We are looking for a shear modulus of 22.64 GPa, within 4.00 GPa, among 16 crystals that contain carbon. The shear modulus is calculated for one crystal at a time, with SevenNet-0 in SevenNet. From earlier calculations we already know the volume per atom of every candidate:

```
candidate	structure	volume per atom (Å³)
TaNbCN	P-6m2	11.424
TaNb2C3	P-3m1	11.382
Hf4CN	P2/c	16.408
TiNbCN	P3m1	10.806
GeC	zinc blende	12.175
TaSi3C4	P3m1	11.294
La2C2BrN4Cl	P-1	16.762
Sc3FeBC3	Cm	11.639
Ta2W3C5	P-6m2	11.061
ZrVCN	R3m	10.762
Ta5NbC6	P-6	12.173
Hf2TaWC4	C2/m	11.620
Ti5CN4	Immm	9.712
NbAlMoC	P-6m2	14.219
HfSiC2	P6_3mc	12.807
Si6Ge4SnC	Cm	20.228
```

For crystals that contain carbon, earlier results show the volume per atom and the shear modulus mostly moving in opposite directions, so a larger volume per atom suggests a lower shear modulus. That guides our choice. As a first try we take TiNbCN. The calculated shear modulus is 115.92 GPa. That's above the target. Next is La2C2BrN4Cl, whose volume per atom is larger at 16.762 Å³, and it gives 27.50 GPa. Since the result exceeds the target, the next candidate has a larger volume per atom. This is Si6Ge4SnC (20.228 Å³), which gives 25.24 GPa. So this crystal is the one we were looking for.